**Finding a wanted band gap among crystals of space group I-42m**

Which of 11 crystals of space group I-42m has a band gap of 1.33 eV, within 0.10 eV? You calculate the band gap for one candidate at a time with PBE in GPAW 26.7.0.

The table gives the mean atomic mass, already known, for every candidate.

```
candidate   mean atomic mass (u)
NaScZr2O6                   34.6
NaScTi2O6                   26.0
NaLaZr2O6                   44.0
NaScHf2O6                   52.1
GaHgSe2                    107.1
Cs3NbO8                     51.6
Zn2GaCuSe4                  72.5
In2CdSe4                    94.0
NaMn2InSe4                  70.4
Au2HgSiTe4                 141.6
CaTiAl2O6                   23.8
```

We pick candidates with a simple rule that holds for crystals of space group I-42m: a higher mean atomic mass usually comes with a smaller band gap.

You start with GaHgSe2, which gives 0.22 eV. The value is too low. Next is Zn2GaCuSe4, whose mean atomic mass of 72.5 u is lower, and the result is 0.43 eV. Since the value falls short of the target, NaLaZr2O6 comes next, with a lower mean atomic mass of 44.0 u. It gives 3.67 eV. A linear estimate from the last two results points to a mean atomic mass near 64.6 u. The closest remaining candidate is NaMn2InSe4 (70.4 u), which yields 1.38 eV. That matches the target of 1.33 eV, and the search ends after four runs.